**Matching a set formation energy within crystals that contain indium**

Target: a formation energy of -2.13 eV/atom, give or take 0.08 eV/atom. Candidates: 13 crystals that contain indium. Method: HSE06 in the unnamed plane-wave code, one crystal per run.

For every candidate, the mean nearest-neighbour distance is available from earlier calculations. They are listed below.

| candidate | structure | mean nearest-neighbour distance (Å) |
|---|---|---|
| InAg2BS4 | I-4 | 2.165 |
| In3Ag3Te5Se | Cm | 2.871 |
| Y3Mg2In | P-3m1 | 3.209 |
| La2AlInO6 | R-3 | 2.032 |
| InAu2PdSb | P3m1 | 2.775 |
| LiInSeS | I2_12_12_1 | 2.485 |
| ScGa2InSe6 | Imm2 | 2.535 |
| InNi4Ge3 | Im-3m | 2.577 |
| Zn3In3AsP2Te3 | Cm | 2.499 |
| In2AgBiSe2 | I-4m2 | 2.706 |
| MgGaInO4 | R3m | 1.983 |
| In2Ag2TeSe3 | C2 | 2.649 |
| In2Ru | P4/mmm | 2.732 |

In earlier results for crystals that contain indium, mean nearest-neighbour distance and formation energy mostly rise together: a larger mean nearest-neighbour distance, a higher formation energy. That tells us where to look.

First candidate: In3Ag3Te5Se. Its formation energy comes out at -0.28 eV/atom.

Too high. So next a crystal with a smaller mean nearest-neighbour distance: InAg2BS4, whose mean nearest-neighbour distance is 2.165 Å. It gives -0.44 eV/atom.

The result is above the target, so we move to a smaller mean nearest-neighbour distance. MgGaInO4 has 1.983 Å and gives -2.08 eV/atom.

This crystal meets the condition, and the search ends here.